### Selecting from indium-doped crystals by substitution energy

We searched 9 indium-doped crystals for one with a substitution energy of 2.680 eV, to within 0.200 eV. Candidates were calculated one after the other with r2SCAN+D3(BJ) in VASP 6.6.1.

From earlier calculations, the distance to the site's neighbours of each candidate is known. We list these values here.

| candidate | crystal structure | defect | mean distance to neighbours (Å) |
|---|---|---|---|
| PtSeS | P-3m1 | In-doped, cell of 24 atoms | 2.6312 |
| NbMo3S8 | Pmm2 | In-doped, cell of 24 atoms | 2.5602 |
| WMoTeSe3 | P3m1 | In-doped, cell of 24 atoms | 2.7960 |
| ZrHfTeSe3 | Pm | In-doped, cell of 24 atoms | 2.7962 |
| ZrSnTe4 | P-3m1 | In-doped, cell of 24 atoms | 2.9405 |
| VSnSe2S2 | P-3m1 | In-doped, cell of 24 atoms | 2.5736 |
| TaW3S8 | Pmm2 | In-doped, cell of 24 atoms | 2.5552 |
| MgSnO2 | Pm | In-doped, cell of 24 atoms | 2.2932 |
| WMoS4 | P-6m2 | In-doped, cell of 24 atoms | 2.5368 |

In earlier results for indium-doped crystals, the distance to the site's neighbours and the substitution energy mostly move in opposite directions, so that a larger distance to the site's neighbours goes with a lower substitution energy. We use this to pick candidates.

We started with In-doped NbMo3S8, which gives 5.043 eV. This is above the target, so we turned to In-doped WMoTeSe3, whose distance to the site's neighbours of 2.7960 Å is larger. Its result is 3.540 eV. From the last two results, a straight line suggests a distance to the site's neighbours of about 2.9309 Å. The nearest candidate still available is In-doped ZrSnTe4, with 2.9405 Å, and its result is −0.174 eV. A straight line through the last two results puts the target at a distance to the site's neighbours of about 2.8295 Å. Of the candidates left, In-doped ZrHfTeSe3 comes nearest (2.7962 Å), and it gives 3.511 eV. The search did not yield a suitable crystal for the target of 2.680 eV. Based on the values obtained and the rule used to choose candidates, such a crystal should have a distance to the site's neighbours between 2.7962 Å and 2.9405 Å. There is no untried candidate in this range. The nearest value was that of In-doped ZrHfTeSe3, 3.511 eV.